Using LDA in VASP, we calculate the net spin moment per atom of 11 films that contain iron one by one until a value of 1.048 μB, within 0.070 μB, is found. The geometries entering these calculations had been relaxed with PBEsol.

Earlier calculations provide the density of states near the Fermi level of each candidate, listed as follows.

```
candidate      crystal structure                     film  DOS within 0.2 eV of the Fermi level (states/eV per atom)
FeNi(100)                 P4/nmm                    7.3 Å                                                      1.317
MnFeNi2(100)               I-4m2                    3.5 Å                                                      1.378
Fe2O3(0001)                 R-3c                    6.6 Å                                                      0.999
FeNi3(100)                I4/mmm                    7.0 Å                                                      1.207
Fe2NiPt(110)                Pmmm                    6.3 Å                                                      0.974
AlGa2Fe4(001)                  –  10 Å, Ga at the surface                                                      0.788
FeRh(110)              CsCl type                    6.3 Å                                                      1.142
Al3Fe4(001)                    –  10 Å, Al at the surface                                                      0.844
FeB4(010)                   Pnnm                    7.9 Å                                                      0.362
Mn2FeNi(110)                P4mm                    3.5 Å                                                      1.382
LiTiFePt(110)              F-43m                    8.3 Å                                                      0.962
```

Among films that contain iron, a higher density of states near the Fermi level mostly goes with a larger net spin moment per atom, according to earlier results. The search uses this trend.

MnFeNi2(100) is calculated first and gives a net spin moment per atom of 2.006 μB. The value is too high. We therefore turn to Fe2NiPt(110), whose density of states near the Fermi level is lower at 0.974 states/eV per atom, and obtain 1.651 μB. Since the result exceeds the target, the next candidate has a lower density of states near the Fermi level. This is AlGa2Fe4(001) (0.788 states/eV per atom), which gives 1.080 μB. The search is thus complete after three runs, with this crystal as the result.